## Dependence of the in-plane stress of AlAs (zinc blende) on biaxial strain in the (001) plane

For AlAs (zinc blende), the aim is an in-plane stress of −0.817 GPa within 0.200 GPa, reached by varying the biaxial strain in the (001) plane. The runs use PBE in Quantum ESPRESSO. Runs can be carried out at -1.5, -0.75, +0.75 and +1.5 %, and at no other setting.

The first run, at +0.75 %, gives 0.784 GPa.

Physical reasoning fixes the next step. The present value is too high, and more stretching needs more tensile stress, so the search continues with −1.5 %, giving −1.686 GPa.

Following a straight line through the two latest results leads to about −0.71 %. The nearest setting, −0.75 %, produces −0.823 GPa.

This value lies within the tolerance of the target, so the search stops here.